The transverse speed of sound of 13 crystals that contain silicon is not yet known. One with 2.8 km/s, within 0.1 km/s, is wanted. They are calculated one at a time with SevenNet-l3i5 in SevenNet. Earlier calculations provide the mean nearest-neighbour distance of every candidate. The table shows them.

\begin{tabular}{lrr}
\hline
candidate & structure & mean nearest-neighbour distance (Å) \\
\hline
TiNiSi & half-Heusler & 2.407 \\
TiTaWSi6 & P2 & 2.548 \\
TiCo6Si6 & P6/mmm & 2.352 \\
TiV3Co3PdSi4 & Pm & 2.366 \\
Si3GeC2 & Imm2 & 2.018 \\
Ni6Ir2Si3Ge & Pm & 2.324 \\
CoIrSi2 & P2\_1 & 2.406 \\
Ti3V3Si2C4 & P3m1 & 2.155 \\
ZnSi2O5 & Cmcm & 1.741 \\
NbSiC2 & R3m & 1.969 \\
Mg2ZnSiO5 & Cmme & 1.816 \\
Si4Se7S & C2 & 2.272 \\
TiTaNbSi6 & P2 & 2.564 \\
\hline
\end{tabular}

The candidates are crystals that contain silicon. In earlier results for such crystals, a larger mean nearest-neighbour distance mostly went with a lower transverse speed of sound. This rule guides the search.

The first candidate is Si3GeC2. Its transverse speed of sound comes out at 4.4 km/s.

Since this exceeds the target, the search moves to a larger mean nearest-neighbour distance. TiTaWSi6 has 2.548 Å and gives 2.9 km/s.

This is the crystal that was sought. The search ends.